Target density of CeB3C3 (R3m): determination of the biaxial strain in the (0001) plane

Calculations with PBEsol in the unnamed plane-wave code determine the biaxial strain in the (0001) plane at which the density of CeB3C3 (R3m) comes to 5.34 g/cm³, within 0.01 g/cm³. The accessible settings are limited to -3, -1.5, 0, +1.5 and +3 %.

A first run at 0 % yields 5.26 g/cm³.

The value so far is too low. Since stretching a crystal usually lowers its density, the next setting is -3 %, which gives 5.42 g/cm³.

The last two runs, joined by a straight line, reach the target at about -1.5 %. The run at -1.5 %, the nearest setting, yields 5.34 g/cm³.

The target 5.34 g/cm³ is met within the tolerance, which ends the search after three runs.